Which of 12 films that contain selenium has an electron affinity of 4.49 eV, within 0.04 eV? The electron affinity is calculated for one candidate at a time with LDA in PySCF. All calculations use structures relaxed beforehand with PBEsol.

For each candidate, earlier calculations provide the band gap:

```
candidate,crystal structure,film,band gap (eV)
SnSe(110),rock salt,4.2 Å,1.1
In2SeS(100),Pmn2_1,4.0 Å,1.1
Ge2SeS(010),Cm,7.7 Å,0.8
Ge3Se2O4(101),–,"7 Å, Se at the surface",0.6
SnPbSeS(11-20),R3m,4.2 Å,1.2
HgSe(110),–,"9 Å, Se at the surface",0.6
Hg5Se4S(11-20),R3m,4.3 Å,1.1
ZnSe(10-10),wurtzite,3.4 Å,2.3
SnPbTeSe(11-20),R3m,4.4 Å,1.0
Sn3Se2S(10-10),P-3m1,14.4 Å,0.2
SnPb4Te4Se(11-20),R3m,9.1 Å,0.7
Hg2TeSe(110),–,"9 Å, Te at the surface",0.5
```

Since earlier results for films that contain selenium show a smaller electron affinity mostly where the band gap is larger, the candidates are chosen with this in mind.

First comes SnPbSeS(11-20), whose electron affinity comes out as 3.73 eV.

Too low. Moving to a smaller band gap, the next choice is Sn3Se2S(10-10) (0.2 eV), which yields 4.52 eV.

That is close enough to 4.49 eV, so the search stops after two runs.